**Biaxial strain in the (110) plane and the density of ZnN2O6 (Pa-3)**

Calculations with SevenNet-0 in SevenNet were run to find the biaxial strain in the (110) plane that brings the density of ZnN2O6 (Pa-3) to 2.946 g/cm³, within 0.006 g/cm³. For this search, the permitted settings are -4.5, -3, -1.5 and 0 % and no others.

With the first setting, 0 %, the value is 2.829 g/cm³.

So far the value is too low. Since stretching a crystal usually lowers its density, the next setting lies on the side that corrects this, and -1.5 % gives 2.871 g/cm³.

Drawing a straight line through the last two results puts the target near -4.2 %, so the next run is at -4.5 %. It gives 2.950 g/cm³.

With this, the search is complete after three runs.